Using PBE in Quantum ESPRESSO, we calculate the maximum zone-centre phonon frequency without LO shift of 11 crystals of space group R3m one by one until a value of 635.1 cm⁻¹, within 20.0 cm⁻¹, is found.

As a starting point, earlier calculations supply the mean nearest-neighbour distance of each candidate, summarised below.

```json
[
  {"candidate": "GaAlSb2", "mean nearest-neighbour distance (Å)": 2.690},
  {"candidate": "RbIO3", "mean nearest-neighbour distance (Å)": 2.094},
  {"candidate": "Tl3AsSe3", "mean nearest-neighbour distance (Å)": 2.758},
  {"candidate": "GaAlN2", "mean nearest-neighbour distance (Å)": 1.919},
  {"candidate": "GaAlP2", "mean nearest-neighbour distance (Å)": 2.381},
  {"candidate": "GaBP2", "mean nearest-neighbour distance (Å)": 2.085},
  {"candidate": "Al2GaB2N5", "mean nearest-neighbour distance (Å)": 1.714},
  {"candidate": "GeSnN2", "mean nearest-neighbour distance (Å)": 1.969},
  {"candidate": "Cs2PtI3Cl3", "mean nearest-neighbour distance (Å)": 2.813},
  {"candidate": "GaAlAs2", "mean nearest-neighbour distance (Å)": 2.483},
  {"candidate": "AlInHgO4", "mean nearest-neighbour distance (Å)": 2.019}
]
```

The search is guided by a trend seen in earlier results for crystals of space group R3m, namely that those with a larger mean nearest-neighbour distance mostly have a lower maximum zone-centre phonon frequency without LO shift. The search opens with GaAlSb2, which gives 307.6 cm⁻¹. Too low. Following the rule of thumb, we move to a smaller mean nearest-neighbour distance and calculate GaAlP2 (2.381 Å), which gives 427.5 cm⁻¹. If the value changed linearly with the mean nearest-neighbour distance, the target would lie at about 1.846 Å. Of the candidates still open, GaAlN2 (1.919 Å) is the closest, and it gives 692.0 cm⁻¹. Drawing a straight line through the last two results, we expect the target near a mean nearest-neighbour distance of 2.018 Å. The closest remaining candidate is AlInHgO4 (2.019 Å), which yields 647.1 cm⁻¹. Since the result falls within the tolerance, the search ends with this crystal.